This memo sets out a search for the biaxial strain in the (111) plane giving Ag (fcc) a density of 10.33 g/cm³ within 0.02 g/cm³, using EAM calculations in LAMMPS. The settings that can be calculated are -1.5, -0.75, 0, +0.75 and +1.5 %. Values in between cannot be run.

A first calculation at +1.5 % yields 10.28 g/cm³.

With the current result too low, the search moves to +0.75 %, because stretching a crystal usually lowers its density. The new value is 10.37 g/cm³.

The bracketing settings +0.75 % and +1.5 % are neighbours, and neither brings the result within tolerance of the target, which is 10.33 g/cm³. Of the two, +0.75 % is closer, at 10.37 g/cm³. A linear fit between them meets the target at approximately +1.08 %.